At which share of Ga replaced by Al does Ga2O3 (C2/m) have a maximum zone-centre vibration frequency of 784 cm⁻¹, within 4 cm⁻¹? The calculations below, done with PBEsol in VASP 6.6.1, answer this. Runs are possible only at 0, 25, 50, 75 and 100 %.

Run one, at 0 %: 733 cm⁻¹.

With the first run at the limit of the range giving a value that was too low, every remaining setting lies on one side of it. Next in line was 25 %, which gave 752 cm⁻¹.

A straight line through the last two runs reaches the target at about 67 %. The nearest available setting is 75 %, which gives 800 cm⁻¹.

The last two runs give a linear estimate of about 58 %. The next run is at 50 %, the nearest setting, and gives 783 cm⁻¹.

That is close enough to 784 cm⁻¹, so no further runs are needed.